The aim is to find the pressure at which MgSiO3 (R-3) has a transverse speed of sound of 6.02 km/s, within 0.01 km/s. The runs were made with PBEsol in VASP 6.6.1. For this question the available settings are 0, 3, 6, 9 and 12 GPa. No other values can be computed.

The result of the first run, at 0 GPa, is 5.77 km/s. The first run used a setting at one end of the available range, and its result was too low. Only settings on one side of it remain, so the next run uses 3 GPa, which gives 5.85 km/s.

Drawing a straight line through the two latest points puts the target at roughly 9.4 GPa. At 9 GPa, the nearest available setting, the result is 5.97 km/s. The last two results, joined by a straight line, reach the target at about 11.5 GPa. A run at 12 GPa, the nearest setting, gives 6.02 km/s. This is close enough to the target to fall within the tolerance, and the search finishes with four runs.